# Finding the biaxial strain in the (0001) plane at which SiC (P6_3mc) reaches the wanted effective hole mass

At which biaxial strain in the (0001) plane does the effective hole mass of SiC (P6_3mc) come to 0.629 mₑ, within 0.007 mₑ? We answer this with PBE calculations in PySCF. Runs are possible only at -3, -2, -1 and 0 %.

The first run, at -1 %, gives 0.747 mₑ. The value is too high, but a single run cannot tell which way to move. At -3 % we get 0.764 mₑ. The last step moved away from the target. At 0 %, on the other side, the result is 0.630 mₑ. This is within tolerance of the target, so the search ends.